Ga2TeS (Fmmm): finding the pressure that gives the wanted mean nearest-neighbour distance

I wanted the pressure at which Ga2TeS (Fmmm) has a mean nearest-neighbour distance of 2.609 Å, to within 0.002 Å. To find it, I ran r2SCAN in GPAW. I have 0, 1.5, 3 and 4.5 GPa to choose from when setting up runs, and nothing in between.

At 0 GPa the result is 2.620 Å.
The result so far is too high. Since pressure usually brings the atoms closer together, I moved to 1.5 GPa, which gives 2.608 Å.
This meets the target of 2.609 Å within the tolerance, and I stopped after two runs.
Interpolated between runs, 2.609 Å falls at roughly 1.38 GPa.